To find a crystal among 11 crystals of space group R3m with a maximum zone-centre phonon frequency without LO shift of 217.09 cm⁻¹ (within 30.00 cm⁻¹), candidates were calculated one after another at the r2SCAN level using VASP.

Table entries below give the volume per atom of each candidate as known from earlier calculations.

```
candidate   volume per atom (Å³)
Cd2SeS                    27.138
GaInAsP                   24.244
SiSnC2                    13.666
Hg2TeS                    30.751
GaInCdO4                  12.838
InSiP                     23.698
MgCdSe2                   27.516
MgCd3Se2S2                26.427
AlN                       10.403
In2SbAs                   31.850
InAlN2                    12.922
```

The choice among the candidates is guided by earlier results for crystals of space group R3m, in which a larger volume per atom mostly came with a lower maximum zone-centre phonon frequency without LO shift. A first calculation for GaInCdO4 gives 624.22 cm⁻¹. Being too high, this led us to a candidate with a larger volume per atom, namely GaInAsP (24.244 Å³), for which the calculation gives 322.63 cm⁻¹. On a linear estimate, the target should be met at a volume per atom near 28.235 Å³. MgCdSe2, with a volume per atom of 27.516 Å³, is the nearest of the remaining crystals and gives 282.96 cm⁻¹. With the result above the target, we turned to Hg2TeS, whose volume per atom of 30.751 Å³ is larger, and found 234.64 cm⁻¹. The search therefore ends with this crystal, which is the one that was sought.